At what biaxial strain in the (001) plane does the density of HfTiSiGe (Pm) come to 8.198 g/cm³, within 0.010 g/cm³? This is answered by calculations with MACE-MPA-0, carried out in MACE. The data set contains runs for -3, -2, -1 and 0 %, and for no other settings.

The first run, at −1 %, gives 8.279 g/cm³.

At this point the value is too high. The search continues on the side given by the fact that stretching a crystal usually lowers its density, which leads to 0 % and a result of 8.194 g/cm³.

The result is within the tolerance, so the search stops here.

By interpolation between the runs, the setting that gives exactly 8.198 g/cm³ is about −0.05 %.